I wanted to find the biaxial strain in the (111) plane at which OsGe (P2_13) had a minimum optical phonon frequency of 79 cm⁻¹, to within 1 cm⁻¹, and ran PET-OMAD-S+D3(BJ) calculations in UPET to find it. The calculations could only be run at -0.8, 0, +0.8 and +1.6 %.

My first run was at 0 %. It gave 87 cm⁻¹. This was too high. With only one result I could not tell which way to move, so the second run was at +0.8 %, giving 95 cm⁻¹.

A straight line through the last two runs reached the target at about -0.80 %. The nearest available setting was -0.8 %, which gave 79 cm⁻¹. Since that was close enough to 79 cm⁻¹, no further runs were needed.